The question is which of 9 crystals that contain hafnium reaches a volume per atom of 17.28 Å³, with a tolerance of 0.60 Å³. Candidates are calculated individually with PBE in VASP.

The candidates and their known mean atomic mass are as follows.

| candidate | structure | mean atomic mass (u) |
|---|---|---|
| Hf3C4 | P6/mmm | 83.4 |
| HfH8 | F-43m | 20.7 |
| Hf2H5 | I4/mmm | 51.7 |
| Hf4O3 | P2/m | 108.9 |
| Hf3Ge | P-6m2 | 152.0 |
| HfBr | P6/mmm | 129.2 |
| Hf3Si2N | P4mm | 100.9 |
| Hf5F | P6/mmm | 151.9 |
| Sr4HfO | P4/mmm | 90.8 |

Among crystals that contain hafnium, a higher mean atomic mass has mostly gone with a larger volume per atom in earlier results. The choice of candidates follows this trend.

For the first candidate, Hf2H5, the volume per atom comes out as 10.37 Å³. Since the value is below the target, a crystal with a higher mean atomic mass is chosen next. This is Hf3C4 (83.4 u), which gives 17.82 Å³. This crystal is the one that was looked for, and the search ends here.